The aim here is to find the biaxial strain in the (001) plane at which ZrFe2Si2 (I4/mmm) attains a volume per atom of 13.11 Å³, to within 0.03 Å³. The answer comes from calculations with PBEsol, run in Quantum ESPRESSO. Calculations are available only at the following settings: -2.4, -1.2, 0, +1.2 and +2.4 %.

The first run, at 0 %, gives 13.40 Å³.

It is well established that stretching a crystal usually gives it more volume. As the current result was too high, the setting −2.4 % was the sensible next choice, and it returned 13.10 Å³.

That is close enough to the target of 13.11 Å³, so the search stops after two runs.